**Sifting through crystals that contain rubidium in pursuit of a given elastic constant C11**

We look for a crystal with an elastic constant C11 of 124 GPa, within 3 GPa, among 13 crystals that contain rubidium, calculating one candidate after another with PET-MAD-S 1.6 in UPET 0.3.1. Earlier calculations already give the volume per atom of each candidate, as the table below shows.

```
candidate	structure	volume per atom (Å³)
Rb4PCl	P-6m2	36.0
Rb2LiBiCl6	P4/mmm	30.5
Cs3RbI4	Im-3m	47.5
RbSr2AsI2	P-6m2	39.4
Cs3RbCl4	Im-3m	34.5
RbPb2PBr2	P-6m2	32.3
Rb2MgF4	I4/mmm	16.1
Rb4SnS4	P-43m	34.1
RbLiAu2	P4/mmm	23.1
RbYS2	R-3m	27.4
Rb4Cd2CS2	P4/mmm	30.1
Rb2CdPbF6	P4/mmm	19.7
CsRbMg2F6	P4/mmm	14.1
```

Previous results for crystals that contain rubidium suggest a useful rule: where the volume per atom is larger, the elastic constant C11 is mostly lower. The search makes use of this.

Beginning with RbLiAu2, we obtain an elastic constant C11 of 31 GPa. Too low, so we turn to a smaller volume per atom, choosing Rb2MgF4 (16.1 Å³), which gives 89 GPa. To bring the value up, the next choice has a smaller volume per atom: CsRbMg2F6, at 14.1 Å³, giving 122 GPa. That settles it: this is the crystal that meets the target of 124 GPa.